**Adjustment of shear strain between [001] and [110] to reach a target minimum direct gap in BaTiO3 (cubic perovskite)**

The question considered here is the shear strain between [001] and [110] at which BaTiO3 (cubic perovskite) attains a minimum direct gap of 1.66 eV, with a tolerance of 0.01 eV. Calculations with PBE, carried out in Quantum ESPRESSO, are used to answer it. Calculations are available only at 0, +1.8, +3.6 and +5.4 %.

Initially, a run is made at 0 %. It returns 1.92 eV. A value that is too high at the very edge of the range leaves only one direction open. Accordingly, +1.8 % is tried next, with a result of 1.84 eV. On a linear estimate from the last two points, the target would be met at about +5.9 %. A run at +5.4 %, the nearest setting available, gives 1.66 eV. This is within the tolerance of the target, and the search ends here.